Here are 11 crystals that contain chlorine. We want one whose density comes to 2.062 g/cm³, within 0.100 g/cm³. Candidates are calculated one after another with r2SCAN in the unnamed code.

The mean atomic mass of each candidate is known in advance, as the table shows:

```
candidate  structure  mean atomic mass (u)
Cs2PtClF5       I4mm                    66
Na2ClF        P4/mmm                    25
RbKCl2        P4/mmm                    49
K4PCl           R-3m                    37
Au2BrCl       I4_1md                   127
K2SnCl6        Fm-3m                    46
K6MnCl8        Fm-3m                    38
K2ICl         P4/mmm                    60
Ca2BrCl3       P-6m2                    44
K4BrCl3         R-3m                    43
Rb3Mo2Cl9   P6_3/mmc                    55
```

In earlier results for crystals that contain chlorine, those with a higher mean atomic mass mostly had a higher density. This rule shapes which candidate comes next.

Starting with K4PCl, we get 1.623 g/cm³.

That is too low, so the next candidate should have a higher mean atomic mass. The choice is Ca2BrCl3, whose mean atomic mass is 44 u. It gives 2.101 g/cm³.

It lies within the tolerance, so this is the crystal that was sought. The search took two runs.